The goal is the biaxial strain in the (001) plane at which Al2GaAs3 (I-4m2) has an in-plane stress of 1.46 GPa, to within 0.20 GPa. Runs use PBE in VASP. Settings available for runs: -2, -1, +1 and +2 %. Intermediate values are not covered.

A first run at -2 % yields -2.29 GPa. So far the result is too low. It is known that more stretching needs more tensile stress, so -1 % is the next setting to try. It gives -1.11 GPa. The last two runs, joined by a straight line, point to about +1.2 %. The closest setting we can use is +1 %, giving 1.03 GPa. The last step went the right way but not far enough, so the next run is at +2 %. It gives 1.99 GPa. Neither +1 % nor +2 % gives a result within the tolerance, although the target 1.46 GPa lies between them and no setting lies in between. Of the two, +1 % is closer, with 1.03 GPa. A linear estimate places the target at about +1.4 %.